A search was made for the strain along [1-100] under uniaxial stress that brought the band gap of WMoO4 (P-6m2) to 1.214 eV, within 0.008 eV, using calculations with G0W0@PBEsol in VASP. The calculations used structures that had previously been relaxed with PBE+D3(BJ). Only the settings -1, -0.5, 0, +0.5 and +1 % were accessible to the calculations.

The search began at 0 %, where the result was 1.248 eV. Being too high, the result called for a second run, since one run alone did not indicate the direction. At +0.5 %, the value was 1.212 eV. The value was within the tolerance, so the search concluded after two runs.